## Matching a target band gap in MoSe2 (P6_3/mmc) by varying the biaxial strain in the (0001) plane

We want to find the biaxial strain in the (0001) plane at which MoSe2 (P6_3/mmc) has a band gap of 0.695 eV, allowing a tolerance of 0.006 eV. The calculations use PBE in Elk 10.4.9. Structural relaxation had been done separately, with PBE+D3(BJ), prior to the calculations reported here. We were able to run the calculations at -1.5, 0, +1.5 and +3 %, and at no other settings.

We begin at 0 %, which yields 0.730 eV.

Because the value lies above the target and the direction is not yet known, we add a run at +1.5 %. It yields 0.699 eV.

The result is close enough to the target of 0.695 eV, and the search stops after two runs.